# Finding a crystal with a chosen volume per atom among crystals of space group P-43m

Our task is to find, among 12 crystals of space group P-43m, a crystal with a volume per atom of 39.63 Å³, within 2.00 Å³. Each candidate gets its own PBE calculation in VASP.

The mean atomic mass is known for each crystal, and we list it below:

```
candidate,mean atomic mass (u)
B7Se,19.33
MgBe3S4,22.45
Be3CdSe4,56.92
La3Be4,64.68
AlP7,30.48
Bi4Te,192.70
GaAl3As4,56.29
LaTe4,129.86
Ba4Er,143.32
Ca,40.08
Be4S,13.62
GaP4,38.72
```

If we look at earlier results for crystals of space group P-43m, a higher mean atomic mass mostly comes with a larger volume per atom. We choose the next candidate with that in mind.

1. We try GaAl3As4 first and find 23.57 Å³.
2. That is too low, so we pick a crystal with a higher mean atomic mass: LaTe4, at 129.86 u, which gives 39.10 Å³.

So this is the crystal we are looking for, and we stop after two runs.